At what biaxial strain in the (001) plane does the density of Al2GaInO6 (Cm) reach 5.009 g/cm³, to within 0.009 g/cm³? This is answered with a series of PBE calculations in VASP. Only the settings -1, 0, +1 and +2 % are available for runs in this workflow.

Starting at -1 % gives a value of 5.130 g/cm³.

Because stretching a crystal usually lowers its density and the current value is too high, the workflow selects +1 % as the next setting. It returns 5.008 g/cm³.

As this falls within the tolerance, the search is complete after two runs.